## Which of the crystals that contain strontium has the wanted density of states near the Fermi level

The task is to find, among 10 crystals that contain strontium, one whose density of states near the Fermi level equals 0.282 states/eV per atom within 0.020 states/eV per atom. Calculations with WC in GPAW are done one candidate at a time. The geometries were not relaxed with the same method. They had been relaxed with PBE in advance. For every candidate, the mean atomic mass is already known. The table lists it.

| candidate | structure | mean atomic mass (u) |
|---|---|---|
| Sr2Zr2GaIr4 | C2/m | 132.92 |
| Sr2NbBiO6 | P4/mmm | 57.31 |
| SrPd2As2 | P4/nmm | 90.06 |
| Sr2TiNbO6 | P4/mmm | 41.20 |
| Sr2HfRuO6 | P4/mmm | 55.08 |
| SrAu2As2 | P4/nmm | 126.28 |
| SrIr2 | cubic Laves | 157.35 |
| SrPt2As2 | P4/nmm | 125.52 |
| Sr2ZrNbO6 | P4/mmm | 45.54 |
| Sr2HfNbO6 | P4/mmm | 54.26 |

Earlier results for crystals that contain strontium show a pattern. Those with a higher mean atomic mass mostly have a higher density of states near the Fermi level. This guides the choice of candidates. First, SrPt2As2 is calculated. Its density of states near the Fermi level is 0.630 states/eV per atom. Too high. We move to a lower mean atomic mass and select Sr2HfRuO6, with 55.08 u. There the value is 0.284 states/eV per atom. The result matches the target of 0.282 states/eV per atom. This crystal is the one sought.